**Which share of O replaced by P brings the distance to the site's neighbours of HfSiO4 (Cmmm) to a set value**

We look for the share of O replaced by P that brings the distance to the site's neighbours of HfSiO4 (Cmmm) to 1.7748 Å, allowing a deviation of 0.0300 Å. The runs are PET-OMat-S calculations carried out in UPET. Calculations are available only at 0, 6.25, 12.5 and 25 %, so the answer has to be chosen from among these settings.

At 12.5 %, the first run gives a value of 2.2105 Å. The value is above the target, but one run alone does not show the direction, so we try 25 % next and obtain 2.3838 Å. This moved away from the target, so we turn round and try 0 %, on the other side, obtaining 1.7773 Å. This meets the target of 1.7748 Å within the tolerance, which ends the search.